Setting the strain along [100] under uniaxial stress to get the target mean nearest-neighbour distance for GaIn2Sb3 (Imm2)

The question was what strain along [100] under uniaxial stress brings the mean nearest-neighbour distance of GaIn2Sb3 (Imm2) to 2.7177 Å, give or take 0.0006 Å. I searched for the answer with PBEsol in the unnamed plane-wave code. Any run I do has to be at one of 0, +1.2, +2.4 and +3.6 %, as no other settings are possible.

The first calculation was at 0 %. It came out at 2.7081 Å.

The value so far was too low. Since stretching a crystal usually moves its atoms apart, I knew which side to go to, and the next run at +1.2 % gave 2.7126 Å.

A straight line through the last two runs reaches the target at about +2.6 %. The nearest setting I could use was +2.4 %, and it gave 2.7173 Å.

This meets the target of 2.7177 Å within the tolerance, and I ended the search after three runs.